Identification of a crystal with the required ionisation energy among films that contain silicon

Which of 11 films that contain silicon has an ionisation energy of 5.3 eV, within 0.2 eV? Candidates are calculated one after another with HSE06@PBE in GPAW. All structures had been relaxed with PBE before the values were calculated. From previous calculations, the band gap is available for each candidate. These values are given below.

```
candidate	crystal structure	film	band gap (eV)
LaNbSi2O8(100)	I-4m2	10.4 Å	4.26
K2SiF6(110)	Fm-3m	11.7 Å	8.85
SiS2(110)	I-42d	12.0 Å	3.59
SnSiO4(100)	P-42_1m	4.5 Å	4.31
Si3Pb2C5(100)	C2	15.0 Å	1.43
LiSi2N3(110)	Cmc2_1	13.8 Å	5.04
SiGeO4(010)	Cmmm	15.5 Å	3.84
Si2Ge(001)	C2/c	6.5 Å, H-capped	1.72
Si15Sb2N18(0001)	–	7 Å, Sb at the surface	2.25
Si3Ge(100)	P2/m	6.4 Å, H-capped	1.99
Y2Si3N4O3(100)	P-42_1m	7.6 Å	2.65
```

Among films that contain silicon, a larger band gap has mostly been found together with a higher ionisation energy in earlier calculations, and the search is guided accordingly.

The first candidate is Si3Pb2C5(100), with an ionisation energy of 4.4 eV. This is too low, so a crystal with a larger band gap is taken next: Si15Sb2N18(0001), with 2.25 eV. It gives 5.7 eV. From a straight line through the two latest results, a band gap of about 2.00 eV is expected. Of the remaining crystals, Si3Ge(100) (1.99 eV) is nearest, giving 5.2 eV. The search among the crystals ends here, since this one fulfils the condition.